**Matching a target band gap within crystals that contain titanium**

Which of these 9 crystals that contain titanium reaches a band gap of 4.3 eV (within 0.2 eV)? We check one candidate after another with r2SCAN calculations in Quantum ESPRESSO. The structures used here come from an earlier relaxation with PBEsol. Known mean atomic mass of the candidates:

```
candidate  structure  mean atomic mass (u)
Sr2ZrTiO6       I4/m                  41.0
Zr3TiO8        I-42m                  37.5
TiTa            R-3m                 114.4
TiO2              C2                  26.6
Ba3TiO5       I4/mcm                  60.0
TiZnO3           R-3                  32.2
TiAl          P4/mmm                  37.4
BaTiO3          P4mm                  46.6
Ti2TaMo3        Cmmm                  94.1
```

Earlier results for crystals that contain titanium show that those with a higher mean atomic mass mostly have a smaller band gap. We use that to pick the next candidate. The first candidate, Sr2ZrTiO6, gives 3.3 eV. To bring the value up, we choose a crystal with a lower mean atomic mass, namely TiO2 (26.6 u). The result is 4.2 eV. This is close enough to the target of 4.3 eV, so the search ends with this crystal after two runs.